# Searching among crystals that contain platinum for a chosen minimum optical phonon frequency

Which of these 9 crystals that contain platinum has a minimum optical phonon frequency of 188.62 cm⁻¹, within 5.00 cm⁻¹? To find out, we calculate the minimum optical phonon frequency candidate by candidate, with HSEsol in the unnamed plane-wave code.

The following table gives the mean nearest-neighbour distance for each candidate, as obtained in earlier calculations.

```
candidate              mean nearest-neighbour distance (Å)
Fe2PtSn (F-43m)                                       2.68
PtRu3 (Cu3Au type)                                    2.66
CoPtSi (half-Heusler)                                 2.34
Al3Pt (Cu3Au type)                                    2.75
Co3Pt (Cu3Au type)                                    2.58
Fe3Pt (Cu3Au type)                                    2.65
PtSiGe (half-Heusler)                                 2.52
PtRhSi (half-Heusler)                                 2.41
PdPtSi (half-Heusler)                                 2.44
```

For crystals that contain platinum, earlier results suggest a simple trend: the mean nearest-neighbour distance and the minimum optical phonon frequency tend to move in opposite directions, so a larger mean nearest-neighbour distance mostly means a lower minimum optical phonon frequency. We let this trend guide the search.

The first candidate is CoPtSi, and its minimum optical phonon frequency comes out as 257.63 cm⁻¹.

That lies above the target, so we look for a larger mean nearest-neighbour distance. The choice is PtSiGe, whose mean nearest-neighbour distance is 2.52 Å, and the result is 70.30 cm⁻¹.

From a linear estimate based on the last two runs, the target should lie at a mean nearest-neighbour distance near 2.41 Å. The closest candidate left is PtRhSi, with 2.41 Å. Its result is 227.97 cm⁻¹.

The last two results give a linear estimate. The target should lie at a mean nearest-neighbour distance of about 2.44 Å. Among those left, PdPtSi is closest at 2.44 Å. It yields 186.43 cm⁻¹.

The result lies within the tolerance, which makes this the crystal sought. No further candidates need to be checked.